We searched 10 point defects in crystals that contain selenium for a change in volume per atom of -1.39 % within 0.20 %, calculating one candidate at a time with PBE+D3(BJ) in the unnamed plane-wave code.

From earlier calculations, the candidates have the following distances to the site's neighbours:

```json
[
  {"candidate": "GeSeS", "crystal structure": "P3m1", "defect": "12.5% P", "mean distance to neighbours (Å)": 2.477},
  {"candidate": "WMo3SeS7", "crystal structure": "P3m1", "defect": "I-doped, cell of 48 atoms", "mean distance to neighbours (Å)": 2.773},
  {"candidate": "Al3Ga5Se8", "crystal structure": "P3m1", "defect": "Cd-doped, cell of 64 atoms", "mean distance to neighbours (Å)": 2.605},
  {"candidate": "GaInTeSe", "crystal structure": "R3m", "defect": "Bi-doped, cell of 28 atoms", "mean distance to neighbours (Å)": 2.712},
  {"candidate": "BiSb3Te5Se", "crystal structure": "R3m", "defect": "Cl-doped, cell of 40 atoms", "mean distance to neighbours (Å)": 2.942},
  {"candidate": "Ti2VSe2S4", "crystal structure": "P3m1", "defect": "I-doped, cell of 36 atoms", "mean distance to neighbours (Å)": 2.769},
  {"candidate": "NbMoSe2S2", "crystal structure": "P-6m2", "defect": "12.5% Cl", "mean distance to neighbours (Å)": 2.457},
  {"candidate": "Ge5Se3S7", "crystal structure": "P3m1", "defect": "14.3% Cl", "mean distance to neighbours (Å)": 2.655},
  {"candidate": "Sb4Te3Se3", "crystal structure": "Pm", "defect": "Br-doped, cell of 40 atoms", "mean distance to neighbours (Å)": 3.219},
  {"candidate": "Cu2TeSe", "crystal structure": "Pmm2", "defect": "In-doped, cell of 32 atoms", "mean distance to neighbours (Å)": 2.837}
]
```

Following earlier results for point defects in crystals that contain selenium, in which a larger distance to the site's neighbours mostly came with a larger change in volume per atom, the choice is made accordingly. We start with Br-doped Sb4Te3Se3, which gives 0.33 %. Above the target, hence Cl-doped BiSb3Te5Se next, whose distance to the site's neighbours of 2.942 Å is smaller. Result: 0.63 %. The result for Cl-doped BiSb3Te5Se moved away from the target, against the rule of thumb, so the distance to the site's neighbours is not all that counts. The search continues. Since the value is too high, we pick Bi-doped GaInTeSe with its smaller distance to the site's neighbours (2.712 Å) and obtain -0.20 %. Too high. Next is Cd-doped Al3Ga5Se8, with the smaller distance to the site's neighbours of 2.605 Å, giving 0.05 %. With Cd-doped Al3Ga5Se8, the value went the wrong way, which shows that the distance to the site's neighbours is not the only factor. We go on. Since the value is too high, we pick NbMoSe2S2 with 12.5% Cl with its smaller distance to the site's neighbours (2.457 Å) and obtain -1.41 %. This lies close enough to the target of -1.39 %, which makes this crystal the answer.